Which of the films with (110) faces meets the electron affinity requirement

Among 14 films with (110) faces, the task is to find one with an electron affinity of 1.41 eV, within 0.10 eV. The electron affinity is calculated with PBEsol in PySCF, one candidate at a time. For each candidate, the band gap has been calculated before. These values are collected in the table below.

| candidate | crystal structure | film | band gap (eV) |
|---|---|---|---|
| Ge2Sb2Te5(110) | P-1 | 10.1 Å | 0.19 |
| PbCl2(110) | fluorite | 9.8 Å | 3.34 |
| Eu2TeSe(110) | P4/mmm | 6.2 Å | 0.18 |
| CsBr(110) | CsCl type | 9.0 Å | 3.82 |
| AlN(110) | zinc blende | 7.7 Å | 2.32 |
| SnPbSe2(110) | – | 9 Å, Sn at the surface | 0.83 |
| Al3Sb2P(110) | Cmc2_1 | 12.5 Å | 1.18 |
| AlSb(110) | zinc blende | 10.9 Å | 0.37 |
| ZnS(110) | zinc blende | 9.5 Å | 2.40 |
| BaTe(110) | rock salt | 4.9 Å | 2.29 |
| In5Sb2As3(110) | – | 11 Å, Sb at the surface | 0.37 |
| SrO(110) | rock salt | 5.4 Å | 1.04 |
| SnSeS(110) | I4_1md | 5.3 Å | 0.70 |
| InAs(110) | – | 11 Å, As at the surface | 0.63 |

Since earlier results for films with (110) faces mostly pair a larger band gap with a smaller electron affinity, the band gap of each candidate serves as a guide to its electron affinity. We start with SnSeS(110), which gives 4.84 eV. Since the value is too high, the next choice is CsBr(110), with a larger band gap of 3.82 eV. The result is 1.39 eV. The search ends with CsBr(110), whose value of 1.39 eV meets the target after two runs.